### Picking one of the crystals that contain phosphorus by its volume per atom

Goal: a volume per atom of 14.595 Å³, within 0.500 Å³, among 11 crystals that contain phosphorus. Method: PBE in GPAW, applied to one candidate after another. The candidates and their known mean atomic mass:

```
candidate    structure  mean atomic mass (u)
Ga4Sb3P          P-43m                  84.4
YAl3PN3             Cm                  30.4
Mg2ZnAsP          P3m1                  44.0
CrP               Pnma                  41.5
Ta2AsP              Cm                 116.9
Zn2Ge2AsP3          C2                  55.5
MgGeAsP     I2_12_12_1                  50.7
Al3AsP2          I-4m2                  36.3
LuYBiP             R3m                 126.0
Cu2PbPN         P4/mmm                  75.9
Ga4Bi2SbP        I-42m                 106.2
```

Earlier results for crystals that contain phosphorus show a trend. Those with a higher mean atomic mass mostly have a larger volume per atom. We use this to guide the choice.

1. First candidate: Ga4Bi2SbP, with a volume per atom of 29.041 Å³.
2. Above the target, so we move to a lower mean atomic mass. YAl3PN3 (30.4 u) yields 14.333 Å³.

This is the crystal we wanted. No further candidates are needed.